SiGe7 (Amm2): strain along [010] under uniaxial stress required for a given density

For SiGe7 (Amm2), the density is to be brought to 4.937 g/cm³, within 0.005 g/cm³, by choice of strain along [010] under uniaxial stress. Each run is a calculation with Tersoff in LAMMPS. Admissible settings: -1, 0, +1 and +2 %. No intermediate values can be computed.

The first run, at 0 %, gives 4.999 g/cm³. The last result is too high, and stretching a crystal usually lowers its density. Accordingly, +1 % is tried next. It yields 4.967 g/cm³. The linear estimate from the last two runs is about +1.9 %. The next run is at the nearest setting, +2 %, and gives 4.936 g/cm³. This meets the target 4.937 g/cm³ within the tolerance. The search ends, having taken three runs.

The runs described above are listed below in the order in which they were made.

```
strain (%)  density (g/cm³)
0                     4.999
1                     4.967
2                     4.936
```